The question is which of 12 point defects in crystals that contain silicon has a maximum gap near the Fermi level of 3.718 eV, to within 0.100 eV. We answer it with PBEsol calculations in VASP 6.6.1, one candidate at a time.

The following table gives the distance to the site's neighbours of each candidate as obtained in earlier calculations.

```
candidate,crystal structure,defect,mean distance to neighbours (Å)
ZnCu2SiSe4,I-4,"Bi-doped, cell of 32 atoms",2.722
SiGe5N8,F-43m,"Ga-doped, cell of 28 atoms",1.921
HfSiSn2O8,Cmmm,"P-doped, cell of 24 atoms",2.263
SiGeO4,Cmmm,"F-doped, cell of 24 atoms",2.049
Si7Ge,R3m,"P-doped, cell of 32 atoms",2.344
ZrSiO4,F-43m,"Ga-doped, cell of 24 atoms",1.815
Si5GeN8,I-4,10% Al,1.880
Si5SnC6,Cm,16.7% B,2.044
SiSn,zinc blende,"Ge-doped, cell of 32 atoms",2.441
SiC,wurtzite,"N-doped, cell of 36 atoms",1.908
Si3N4,I-43d,6.25% O,1.819
SiGe,zinc blende,"As-doped, cell of 32 atoms",2.435
```

In earlier results for point defects in crystals that contain silicon, the maximum gap near the Fermi level is mostly smaller where the distance to the site's neighbours is larger. This guides which candidate we examine next. A first calculation for P-doped HfSiSn2O8 gives 0.572 eV. This is too low, so we turn to a crystal with a smaller distance to the site's neighbours: Ga-doped ZrSiO4, with 1.815 Å, gives 4.873 eV. The last two results place the target at a distance to the site's neighbours of about 1.935 Å on a straight line. Nearest among the remaining crystals is Ga-doped SiGe5N8 (1.921 Å), which gave 1.951 eV. A linear estimate from the last two points suggests a distance to the site's neighbours near 1.857 Å. The closest remaining candidate is Si5GeN8 with 10% Al, at 1.880 Å, giving 3.248 eV. The value falls short of the target, and we choose Si3N4 with 6.25% O, whose distance to the site's neighbours is smaller at 1.819 Å. It gives 3.664 eV. With this result, the search finds the crystal that matches the target of 3.718 eV.